## Search over pressure for a chosen change in volume per atom of Se (C2/m)

Which pressure gives Se (C2/m) a change in volume per atom of -3.43 %, within 0.40 %? Each run is an r2SCAN calculation in VASP. Calculations can be done at 1.5, 3, 4.5 and 6 GPa only.

First run at 3 GPa: -4.74 %. Too low. One run does not show which way to go, so a second run is made at 4.5 GPa: -6.67 %.

From a linear estimate, the target lies at about 2.0 GPa. Running the nearest setting, 1.5 GPa: -2.57 %. Result of the search: no suitable setting. The neighbouring settings 1.5 GPa and 3 GPa give results on either side of -3.43 %, both outside the tolerance. 1.5 GPa comes closest, with -2.57 %. On a straight line between the two results, -3.43 % is reached at about 2.1 GPa.